Our candidates are 11 point defects in crystals that contain nitrogen. The goal is a maximum gap near the Fermi level of 2.190 eV, within 0.090 eV. Each calculation uses rev-vdW-DF2 in VASP and covers one crystal. The table below lists the distance to the site's neighbours for every candidate, taken from earlier calculations.

| candidate | crystal structure | defect | mean distance to neighbours (Å) |
|---|---|---|---|
| AlBN2 | Cm | S-doped, cell of 32 atoms | 1.87 |
| CuPN2 | I-42d | 25% Ge | 2.39 |
| ReNCl4 | I4 | W-doped, cell of 24 atoms | 1.77 |
| Al2B3N5 | Cm | 6.67% C | 1.55 |
| Ge3N4 | P6_3/m | Se-doped, cell of 42 atoms | 2.01 |
| InB5N6 | Cm | 5.56% C | 1.58 |
| AlB3N4 | Pm | Ge-doped, cell of 32 atoms | 2.01 |
| H6C6Br3N | P2_1/m | I-doped, cell of 32 atoms | 2.12 |
| BN | Fmm2 | O-doped, cell of 24 atoms | 1.49 |
| AgNO2 | Imm2 | Hg-doped, cell of 32 atoms | 2.51 |
| CdCN2 | R-3m | 25% Ga | 2.27 |

Earlier results for point defects in crystals that contain nitrogen link the two properties the opposite way: a larger distance to the site's neighbours mostly comes with a smaller maximum gap near the Fermi level. This holds for point defects in crystals that contain nitrogen, and we use it to guide the choice.

We begin with Se-doped Ge3N4 and get 1.044 eV. Too low. The next candidate should have a smaller distance to the site's neighbours. We choose InB5N6 with 5.56% C, whose distance to the site's neighbours is 1.58 Å, and get 0.996 eV. The rule of thumb fails for InB5N6 with 5.56% C. Its result is further from the target. Other things matter besides the distance to the site's neighbours. We go on. We are below the target. So we look for a smaller distance to the site's neighbours. O-doped BN, at 1.49 Å, gives 3.010 eV. Draw a straight line through the last two results. It reaches the target near a distance to the site's neighbours of 1.53 Å. The closest remaining candidate is Al2B3N5 with 6.67% C (1.55 Å), and it gives 2.166 eV. So the search ends here, after four runs. This is the crystal we wanted.